**Finding the share of Ca replaced by Zn at which CaF2 (fluorite) reaches a target mean nearest-neighbour distance**

At which share of Ca replaced by Zn the mean nearest-neighbour distance of CaF2 (fluorite) comes to 2.257 Å, within 0.010 Å, is settled here by calculations with SevenNet-0 in SevenNet. Within this work, runs are possible at 0, 25, 50, 75 and 100 % and at no other settings.

A first run is made at 0 % and gives 2.390 Å. A value that is too high at an end of the range leaves just one direction to go. So the search moves to 25 %. This run gives 2.296 Å. Moving on in the same direction, the next run is at 50 % and gives 2.263 Å. Reaching 2.263 Å at 50 %, the run meets the target of 2.257 Å. The search took three runs.